**Strain along [110] under uniaxial stress required for a target Fermi velocity in Si2GeC (P-4m2)**

This entry documents a search for the strain along [110] under uniaxial stress at which Si2GeC (P-4m2) attains a Fermi velocity of 5.393 ×10⁵ m/s (tolerance 0.020 ×10⁵ m/s), using PBE in FLEUR. All calculations start from structures previously relaxed with PBEsol. Results exist for the settings -2.4, -1.6, -0.8 and 0 % only. Intermediate settings were not computed.

The run at 0 %, the first of the series, gives 5.078 ×10⁵ m/s. A value that is too low at the outermost setting leaves only one direction open. This was the outcome of the first run, and the search continued with −0.8 %, which gave 5.166 ×10⁵ m/s. A straight line through the last two runs reaches the target at about −2.86 %. The nearest available setting is −2.4 %, which gives 5.379 ×10⁵ m/s. This value lies within the tolerance of the target, and the search stops after three runs.